The aim here is to find the strain along [010] under uniaxial stress at which the density of WMoSe4 (C2/m) reaches 8.41 g/cm³, within 0.01 g/cm³. Calculations with PBE+D3(BJ) in VASP 6.6.1 provide the answer. Because runs can only be performed at -4.5, -3, -1.5 and 0 %, the question comes down to choosing among these settings.

A first calculation at −3 % yields 8.49 g/cm³.

So far the result is too high. Physics offers a guide here: stretching a crystal usually lowers its density. Following that hint, the next run uses 0 % and yields 8.32 g/cm³.

On a linear estimate, the target lies at about −1.6 %. The nearest setting that can be used is −1.5 %, and it gives 8.41 g/cm³.

The result of 8.41 g/cm³ at −1.5 % lies within the tolerance, so the search stops here.